**Finding the pressure that sets the band gap of Li2TaNbO6 (R3)**

This search finds the pressure for which the band gap of Li2TaNbO6 (R3) equals 4.07 eV within 0.01 eV. Calculations: PBEsol, Quantum ESPRESSO. The search is limited to 0, 3, 6, 9 and 12 GPa. Runs at other settings are not possible.

At 12 GPa, the first run gives 4.00 eV. After a first run at the end of the range that came out too low, only one direction is left. 6 GPa gives 4.07 eV. This is within the tolerance, so the search ends.